To find the biaxial strain in the (010) plane that brings the volume per atom of WMoN2 (Pmm2) to 9.77 Å³ (within 0.01 Å³), I ran a series of LDA calculations in Quantum ESPRESSO 7.5. The only settings I can do runs at are -1, -0.5, 0, +0.5 and +1 %.

First I tried 0 %. That gives 9.83 Å³.

The current value is too high. I went to -1 % because stretching a crystal usually gives it more volume, and that run returned 9.71 Å³.

Linearly, the last two runs point to about -0.50 %. I used -0.5 %, the nearest available setting, which comes out at 9.77 Å³.

That falls inside the tolerance, and the search took three runs in total.